The aim is to find the biaxial strain in the (001) plane at which Si3GeO8 (C2) has a volume per atom of 15.363 Å³ (within 0.030 Å³), using PBE calculations carried out with Quantum ESPRESSO 7.5. Runs are restricted to -1, -0.5, 0, +0.5 and +1 %.

Starting at 0 %, the calculation yields 15.281 Å³. Given that stretching a crystal usually gives it more volume, and that the value so far is too low, the next setting is +1 %. It gives 15.591 Å³. The target lies between the results at 0 % and +1 %, so the next run is at +0.5 %, between the two, and gives 15.435 Å³. No available setting meets the target. Between the neighbouring settings 0 % and +0.5 % the results bracket 15.363 Å³, but both lie outside the tolerance. Linear interpolation gives about +0.27 % for the target, and the closest result is that of +0.5 %, at 15.435 Å³.